Search over biaxial strain in the (001) plane for Ga3AlN4 (Cm). Target band gap: 2.01 eV within 0.02 eV. Each run is a PBE calculation in CP2K 2026.2. The available settings are -1, 0, +1 and +2 %. No others can be run.

The search starts at -1 %, which gives 2.20 eV. An extreme setting was used for the first run. The value it gave was too high. The search can only move one way from there. +1 % came next. It gave 2.02 eV. The target was 2.01 eV. This result is within the tolerance. No further runs are needed.